Search over strain along [1-100] under uniaxial stress for a target density in Ga3InP4 (R3m)

The question was at which strain along [1-100] under uniaxial stress the density of Ga3InP4 (R3m) reaches 4.38 g/cm³, within 0.01 g/cm³. We answered it with LDA calculations in CP2K 2026.2. The possible settings were -2.4, -1.2, 0, +1.2 and +2.4 %, and runs were restricted to these.

We started at 0 %, which gave 4.43 g/cm³.

Because stretching a crystal usually lowers its density and the last result was too high, the next setting followed directly: +2.4 %. Its run gave 4.38 g/cm³.

That result met the target of 4.38 g/cm³, and no further runs were made.